The task is to find, among 11 crystals that contain scandium, a crystal with an effective hole mass of 0.44 mₑ. The tolerance is 0.07 mₑ. The calculations use PBE in GPAW, one candidate at a time. The structures used here were not relaxed with the same method. Their relaxation had been done with PBEsol. Earlier calculations give the band gap of each candidate. The table lists them.

```
candidate          band gap (eV)
ScInB2N4 (P3m1)            1.336
ScAlIn2As4 (P3m1)          0.588
YScH6O6 (P-6)              4.268
ScInN2 (I-42d)             1.907
ScInO3 (R32)               2.961
ScAl3Ga2N6 (Cm)            3.151
YScAl2O6 (R32)             4.068
YScAlN3 (Imm2)             0.578
ScTaO4 (Cmmm)              2.624
ScGa3O6 (R-3)              3.389
Sc3Ga2InN6 (P2/m)          1.214
```

For crystals that contain scandium, earlier results link band gap and effective hole mass. When the band gap is larger, the effective hole mass is mostly larger as well. This guides the search.

We start with ScAl3Ga2N6. The calculation gives 3.04 mₑ.

The value is too high. We therefore choose a crystal with a smaller band gap. That crystal is YScAlN3, with 0.578 eV. It gives 0.42 mₑ.

YScAlN3 meets the target. Its value is 0.42 mₑ.